## Biaxial strain in the (010) plane needed for a given density of ZrHf2Si3N8 (P1)

Which biaxial strain in the (010) plane gives ZrHf2Si3N8 (P1) a density of 6.541 g/cm³, within 0.020 g/cm³? Runs with MACE-MPA-0+D3(BJ) in MACE are used to find it. Runs are available only at -2, -1, 0, +1 and +2 %.

The first setting is 0 %. It gives 6.703 g/cm³. So far the result is too high. Because stretching a crystal usually lowers its density, the search moved to +2 %. That run gave 6.536 g/cm³.

This value lies close enough to the target of 6.541 g/cm³. The search is complete. An exact value of 6.541 g/cm³ would lie at about +1.94 %, by interpolation between the runs.